At which strain along [111] under uniaxial stress does the minimum direct gap of SrSnO3 (cubic perovskite) reach 1.641 eV, within 0.004 eV? Calculations with LDA in FLEUR are used to find it. The structures used here come from an earlier relaxation with PBE. No settings other than -2, -1, 0, +1 and +2 % can be run.

Starting at 0 % gives 1.624 eV.

The value is too low, and a single point gives no direction. A second run at -1 % gives 1.641 eV.

This matches the target within tolerance. Two runs in total.